Target: an effective hole mass of 0.250 mₑ, within 0.010 mₑ. Candidates: 10 crystals that contain antimony. Each is calculated with WC in GPAW, one at a time. Structures were taken from an earlier relaxation with PBEsol. The following table gives the band gap of every candidate. The values come from earlier calculations.

| candidate | structure | band gap (eV) |
|---|---|---|
| B4Sb2AsP | I-42m | 0.71 |
| Ba2InSbS5 | Cmc2_1 | 1.04 |
| Al2InSb2As | Cm | 0.53 |
| Al4SbAs2P | Pm | 0.89 |
| Al2BSbP2 | P3m1 | 0.73 |
| Li9BiSb2 | Immm | 0.63 |
| Li9Bi2Sb | Immm | 0.52 |
| Ba2InSbTe5 | Cmc2_1 | 0.54 |
| Al2GaSb3 | P3m1 | 0.48 |
| Al2GaSb2As | Cm | 0.76 |

Earlier results for crystals that contain antimony show that those with a larger band gap mostly have a larger effective hole mass. This guides the choice.

1. A first calculation on Al2GaSb3 gives 0.104 mₑ.
2. Too low. Next is Li9BiSb2, whose band gap is larger at 0.63 eV. The result is 0.257 mₑ.

This is the crystal sought. The search ends after two runs.